The question here is which biaxial strain in the (0001) plane gives MgZn2CdS4 (P3m1) a density of 3.85 g/cm³, to within 0.01 g/cm³. Calculations with PBEsol, run in the unnamed plane-wave code, are used to answer it. The possible settings for a run are limited to -1.5, -0.75, 0, +0.75 and +1.5 %, so the answer has to be found among these values.

A first calculation at -0.75 % returns 3.88 g/cm³. Because stretching a crystal usually lowers its density, a result that is too high tells us which side to search next. The protocol takes 0 % and obtains 3.85 g/cm³. With this the target of 3.85 g/cm³ is met within the tolerance, and the search is complete.